We searched for the biaxial strain in the (001) plane that brings the mean nearest-neighbour distance of PbTiO3 (P4mm) to 2.042 Å within 0.002 Å, using revTPSS in VASP. No setting other than -0.8, 0, +0.8 and +1.6 % can be run.

Starting at +1.6 %, we obtain 2.062 Å. So far the result is too high, and stretching a crystal usually moves its atoms apart. The search therefore moves to 0 %, with 2.048 Å.

A straight line through the last two runs reaches the target near -0.69 %. The nearest available setting, -0.8 %, gives 2.038 Å. Between the neighbouring settings -0.8 % and 0 % the result passes 2.042 Å, but neither lies within tolerance. The best available is -0.8 %, giving 2.038 Å. A linear estimate places the target at about -0.48 %.